# Locating a target surface energy among films with (11-20) faces

Which of 11 films with (11-20) faces has a surface energy of 0.82 J/m², within 0.08 J/m², was determined by calculating the surface energy of the candidates one by one with MACE-MPA-0+D3(BJ) in MACE. Below, the mean nearest-neighbour distance known from earlier calculations is tabulated for each of the candidates.

```
candidate        crystal structure    film  mean nearest-neighbour distance (Å)
Al2SbAs(11-20)                P3m1   6.3 Å                                 2.48
In5As3P2(11-20)                R3m   8.5 Å                                 2.58
MgHgO2(11-20)                 P3m1   6.7 Å                                 2.01
GaAlN2(11-20)                 P3m1   9.4 Å                                 1.87
LuGaO3(11-20)                  R3c   8.1 Å                                 1.94
CdHgTeSe(11-20)                R3m   9.1 Å                                 2.69
CsNiCl3(11-20)            P6_3/mmc  10.6 Å                                 2.60
CdSnO3(11-20)                  R-3   5.5 Å                                 2.08
TiSiC2(11-20)                 P3m1   4.9 Å                                 1.85
MgZnTe2(11-20)                 R3m   4.4 Å                                 2.63
MgTe(11-20)               wurtzite   6.8 Å                                 2.74
```

Earlier results for films with (11-20) faces show that those with a larger mean nearest-neighbour distance mostly have a lower surface energy. This trend was used to guide the choice of candidates.

The search was started with GaAlN2(11-20), giving 2.22 J/m². As the value was too high, Al2SbAs(11-20) was taken next because of its larger mean nearest-neighbour distance of 2.48 Å. A value of 0.66 J/m² was obtained. A crystal with a smaller mean nearest-neighbour distance was required, since the result was too low. For CdSnO3(11-20), with 2.08 Å, the calculation yielded 1.29 J/m². The search did not yield the wanted crystal. According to the rule followed and the results collected, its mean nearest-neighbour distance should lie between 2.08 Å and 2.48 Å. No candidate that remains untried has a mean nearest-neighbour distance in this interval. The closest result was obtained for Al2SbAs(11-20), for which 0.66 J/m² was computed.